Search over biaxial strain in its plane for a given ionisation energy of SbI3 (single layer)

Aim: find the biaxial strain in its plane at which the ionisation energy of SbI3 (single layer) reaches 6.607 eV, within 0.009 eV. Calculations with HSE06@PBE in GPAW answer this. Before these calculations, the structures had been relaxed with r2SCAN. The available settings are -1.6, -0.8, 0, +0.8 and +1.6 %. No other setting can be run.

Run 1 is at 0 %. It gives 6.565 eV. Too low. With one run, the way to go is unclear. The second run, at +1.6 %, gives 6.657 eV. The last two runs define a straight line. It meets the target near +0.73 %. The closest setting is +0.8 %, which gives 6.611 eV. This is within the tolerance. The search ends.